I looked for the biaxial strain in the (111) plane that brings the mean nearest-neighbour distance of AlRu (CsCl type) to 2.5575 Å, within 0.0030 Å, using PBEsol in SIESTA and trying one setting after another. Bear in mind that the calculations can be set up at -2.25, -1.5, -0.75 and 0 % and at no other settings.

My starting point was -1.5 %, and the result there was 2.5513 Å. The value so far was too low, and since stretching a crystal usually moves its atoms apart, the next setting had to lie on the side that corrects this. I chose 0 %, which gave 2.5827 Å. I then tried -0.75 %, between -1.5 % and 0 %, since the target lies between the results at those two settings. The result was 2.5669 Å. The search ended without a match. The target of 2.5575 Å lies between the results for the neighbouring settings -1.5 % and -0.75 %, but neither comes within the tolerance. -1.5 % is the closer one, giving 2.5513 Å. Interpolating linearly between the two, the target would be reached at about -1.20 %.